**Which of the crystals that contain carbon has the elastic constant C11 we are after?**

Using MACE-MPA-0 in MACE, we look for a crystal with an elastic constant C11 of 510.7 GPa, within 10.0 GPa, among 13 crystals that contain carbon. The candidates are calculated one by one. The table below lists the formation energy for each candidate, taken from earlier calculations.

\begin{tabular}{lrr}
\hline
candidate & structure & formation energy (eV/atom) \\
\hline
Ta2VSiC2 & I4mm & -0.327 \\
Al2Co6C & P4/mmm & -0.234 \\
ScAl2CNO & R-3m & -1.697 \\
NbCrSiC & P4/mmm & 0.148 \\
ZrHf2C2N & P3m1 & -1.300 \\
TaAlWC & R3m & -0.227 \\
TiMoCN & R3m & -0.780 \\
TiCrC & R3m & -0.360 \\
HfSi3Ge2C2 & P3m1 & 0.030 \\
ZrNbCN & P4/nmm & -1.167 \\
VAlC2 & P3m1 & 0.051 \\
Li6CS & P-6m2 & -0.296 \\
Si2GeC & I-42d & 0.200 \\
\hline
\end{tabular}

For crystals that contain carbon, a higher formation energy mostly goes with a lower elastic constant C11, according to earlier results. This helps us decide which candidate to try.

1. First we calculate HfSi3Ge2C2 and obtain 196.7 GPa.
2. Since we are below the target, we move to a lower formation energy and try ZrHf2C2N, with a formation energy of -1.300 eV/atom. This gives 524.9 GPa.
3. From a linear estimate based on the last two runs, the target should lie at a formation energy near -1.242 eV/atom. The closest candidate left is ZrNbCN, with -1.167 eV/atom. Its result is 508.2 GPa.

The result is within the tolerance, and this crystal is the one the search was after.